# Searching films that contain thorium for a target density of states near the Fermi level

Among 13 films that contain thorium, one with a density of states near the Fermi level of 0.14 states/eV per atom to within 0.03 states/eV per atom is sought. Each candidate in turn is calculated with PBEsol in the unnamed plane-wave code.

Earlier calculations give the mean nearest-neighbour distance of each candidate, as listed below.

```
candidate         crystal structure                     film  mean nearest-neighbour distance (Å)
ThSbTe(100)                  P4/nmm                    6.6 Å                               3.1021
ThGa4Co(110)                   Cmcm                    8.0 Å                               2.5041
ThTl3(111)               Cu3Au type                    5.5 Å                               3.0966
Th3Cd4Hg2(11-20)                  –   7 Å, Cd at the surface                               3.0074
ThCu2Si2(100)                P4/nmm                    8.2 Å                               2.4896
Th3HfNi4(100)                     –  14 Å, Hf at the surface                               2.6601
Th2CoRu(001)                      –   8 Å, Ru at the surface                               2.6453
ThOs2Si2(100)                I4/mmm                    6.3 Å                               2.5177
ThAgPO(100)                  P4/nmm                    7.9 Å                               2.3869
ThInNi(10-10)                 P-62m                    6.3 Å                               2.7279
ThRh2Si2(100)                I4/mmm                    4.1 Å                               2.4428
Th3ZrSi2Ge2(010)                  –  12 Å, Zr at the surface                               2.7900
ThWB4(010)                     Cmmm                   14.4 Å                               2.0366
```

The choice of candidates rests on earlier results for films that contain thorium: in these, a larger mean nearest-neighbour distance usually comes with a higher density of states near the Fermi level.

The calculation for the first candidate, ThSbTe(100), yields 0.49 states/eV per atom. The result is too high. The next candidate therefore has a smaller mean nearest-neighbour distance: ThInNi(10-10), at 2.7279 Å, which gives 1.13 states/eV per atom. The value for ThInNi(10-10) departs from the target, which the rule of thumb did not predict. The mean nearest-neighbour distance is thus not all that counts, and the search proceeds. Since the value is too high, ThAgPO(100) is chosen next for its smaller mean nearest-neighbour distance of 2.3869 Å. It yields 0.13 states/eV per atom. The result agrees with 0.14 states/eV per atom within the tolerance, which identifies this crystal as the one sought.